# Search over number of layers for a set band gap in SnSeS (P3m1)

The target is a band gap of 0.500 eV for SnSeS (P3m1), with a tolerance of 0.040 eV. The setting varied is number of layers. Each run is an r2SCAN+D3(BJ) calculation in VASP 6.6.1. No setting other than 1, 2, 3 and 5 layers is open for a run.

First run: 0.938 eV at 3 layers. The value lies above the target. A second point is needed. At 1 layer, the result is 1.317 eV.

The last step went the wrong way. The next run is at 5 layers, on the other side. It gives 0.513 eV. That is within the allowed distance from 0.500 eV. The search is complete.